Finding the pressure that gives LaGaO3 (cubic perovskite) the wanted mean nearest-neighbour distance

Calculations with PBEsol in Quantum ESPRESSO were used to determine the pressure for which LaGaO3 (cubic perovskite) reaches a mean nearest-neighbour distance of 2.0832 Å, within 0.0010 Å. Calculations are available only at 0, 2, 4 and 6 GPa, so the answer is limited to these settings.

The first run, at 0 GPa, gives 2.0941 Å. So far the result is too high. Because pressure usually brings the atoms closer together, the search continued with 2 GPa and obtained 2.0871 Å.

A straight line through the last two runs reaches the target at about 3.1 GPa. The nearest available setting is 4 GPa, which gives 2.0805 Å. No setting meets the tolerance. The target of 2.0832 Å lies between the results at the neighbouring settings 2 GPa and 4 GPa, but neither is close enough. The nearest is 4 GPa, with 2.0805 Å, and a straight line between the two results reaches the target at about 3.2 GPa.